The longitudinal speed of sound of crystals of space group Cm that contain sulfur and the choice of a candidate

Calculations with PET-MAD-S 1.6 in UPET, made for one candidate at a time, are to find which of 10 crystals of space group Cm that contain sulfur has a longitudinal speed of sound of 3.05 km/s, within 0.07 km/s.

The mean nearest-neighbour distance of every candidate is known from previous calculations and is collected in the following table.

| candidate | mean nearest-neighbour distance (Å) |
|---|---|
| InCd2SbS4Br2 | 2.590 |
| Mg4Te3S | 2.632 |
| Mg4TeS3 | 2.496 |
| ZrSnSe2S2 | 2.613 |
| Zn4CdSeS4 | 2.364 |
| Zn7Te5SeS | 2.521 |
| K4Se5S | 2.700 |
| Zn10TeSe8S | 2.437 |
| Mg2Cd3Te4S | 2.699 |
| Mg6Se5S | 2.537 |

Previous results for crystals of space group Cm that contain sulfur show mean nearest-neighbour distance and longitudinal speed of sound mostly moving in opposite directions, those with a larger mean nearest-neighbour distance having a lower longitudinal speed of sound. This guides the selection.

First, Mg6Se5S is calculated. Its longitudinal speed of sound comes out as 4.85 km/s. The result is too high. The next candidate therefore has a larger mean nearest-neighbour distance: K4Se5S, at 2.700 Å, which gives 3.02 km/s. It is thus the crystal that was looked for.